Out of 11 crystals of space group P-4m2, which has a Debye temperature of 494.6 K, within 20.0 K? I computed candidates one after another with MACE-MPA-0 in MACE 0.3.16.

Here are the candidates with their mean nearest-neighbour distance, taken from earlier calculations:

```
candidate,mean nearest-neighbour distance (Å)
Ga2AsP,2.4168
TiCo3Rh3Mo,2.6194
InB3P4,2.0570
MgFeTe2,2.6940
TiAlN2,1.9241
B2AsP,2.0039
Al2AsP,2.4092
Co4Ni3Cu,2.4860
Zr2AlBiTe2,2.9556
Cs2K3CuTeO2,2.6211
Co4Ni3Mo,2.5007
```

Going by past results for crystals of space group P-4m2, those with a larger mean nearest-neighbour distance mostly show a lower Debye temperature, and the candidate is chosen accordingly.

I started with Co4Ni3Mo. Its Debye temperature comes out as 516.3 K. Too high. A larger mean nearest-neighbour distance should help, so TiCo3Rh3Mo (2.6194 Å) comes next and yields 481.4 K. So this one matches 494.6 K, and the search ends here.